Using GPAW 26.7.0 with PBE, the ionisation energy was computed candidate by candidate to find which of 9 films with (010) faces comes to 5.082 eV within 0.080 eV. For every crystal, the structure entering these calculations had first been relaxed with PBEsol.

Earlier calculations provide the band gap of each candidate, as given in the table below.

```
candidate,crystal structure,film,band gap (eV)
ZnCd3HgTe5(010),Cm,9.1 Å,1.4
CaPbF4(010),P2_1/m,7.5 Å,4.7
Si2GeSnC2(010),Cm,3.4 Å,1.3
PbCl2(010),Pnma,6.7 Å,2.8
Al2GaP3(010),Imm2,5.8 Å,0.5
ZrHfO4(010),Pmmn,7.1 Å,3.5
ZrS2(010),P2_1/c,12.7 Å,0.8
AlIn2Sb2As(010),Imm2,6.6 Å,0.3
AlGaIn2P4(010),Cm,4.0 Å,2.0
```

Earlier results for films with (010) faces show that those with a larger band gap mostly have a higher ionisation energy. This trend guided the choice of candidates.

To begin, AlGaIn2P4(010) is taken, giving an ionisation energy of 5.587 eV. As the value is above the target, Si2GeSnC2(010) is chosen next for its smaller band gap of 1.3 eV, and it gives 4.891 eV. Next, ZnCd3HgTe5(010) is chosen, since its band gap of 1.4 eV lies nearest to 1.5 eV, where a straight line through the last two results meets the target. It gives 5.134 eV. This crystal is therefore the one sought, and the search ends here.